# The biaxial strain in its plane needed for a set minimum optical phonon frequency of MoSeS (single layer)

Goal: the biaxial strain in its plane at which MoSeS (single layer) has a minimum optical phonon frequency of 111 cm⁻¹, within 1 cm⁻¹. Calculations with PBEsol in GPAW 26.7.0. Settings other than 0, +1.2, +2.4 and +4.8 % cannot be run.

Start at 0 %, giving 123 cm⁻¹. With the first run at an end of the range and its value too high, only one direction is left. Running +2.4 % gives 117 cm⁻¹. A straight line through the last two results points to about +4.8 %. +4.8 % is the nearest setting and gives 111 cm⁻¹. That meets the target of 111 cm⁻¹ within tolerance after three runs. Search complete.